Using SevenNet with SevenNet-0, we locate the strain along [100] under uniaxial stress at which Mg2SiO4 (Pnma) reaches a uniaxial stress of 2.375 GPa to within 0.200 GPa. The available settings are limited to -1.6, -0.8, +0.8 and +1.6 %.

Our starting point is +0.8 %, with a result of 1.133 GPa. So far the result is too low. From physics, more stretching needs more tensile stress. This points to +1.6 %, and the run gives 2.259 GPa. This value is within the tolerance, which ends the search.